# A worked search: band gap across crystals of two elements

Which of 12 crystals of two elements has a band gap of 2.02 eV, to within 0.10 eV? We calculate the band gap for one candidate at a time, using PBE+D3 in GPAW. The table below lists the formation energy of each candidate, taken from earlier calculations.

| candidate | structure | formation energy (eV/atom) |
|---|---|---|
| BiSb | zinc blende | 0.30 |
| SiS2 | I-42d | −0.72 |
| Ag2H | CdI2 type | 0.19 |
| CdS | wurtzite | −0.73 |
| AuSn | R-3m | −0.16 |
| SiS2 | Ibam | −0.73 |
| InSe | P-6m2 | −0.54 |
| AsI3 | R-3 | −0.50 |
| LiAg2 | P-3m1 | −0.11 |
| CdS | zinc blende | −0.73 |
| SnS2 | CdI2 type | −0.50 |
| SnC | P3m1 | 0.73 |

For crystals of two elements, earlier results suggest that the band gap is mostly smaller where the formation energy is higher. This is our guide in choosing the next candidate.

1. Our first calculation is for SiS2 (Ibam), and it gives 2.68 eV.
2. We are above the target, so we go to AsI3, whose formation energy is higher at −0.50 eV/atom. This gives 2.04 eV.

This lies within the tolerance, so we have found our crystal after two runs.